For Zn4Si3GeN8 (P-4), we search for the biaxial strain in the (110) plane that brings the volume per atom to 10.393 Å³ within 0.020 Å³. Each run is an r2SCAN calculation in VASP. We can run the calculation at -0.8, 0, +0.8 and +1.6 %, and at no other setting.

We start at 0 % and obtain 10.514 Å³.

The result so far is too high, and stretching a crystal usually gives it more volume. On that basis the search continues with -0.8 %, which returns 10.399 Å³.

With this result inside the tolerance, the search is complete. It took two runs in total.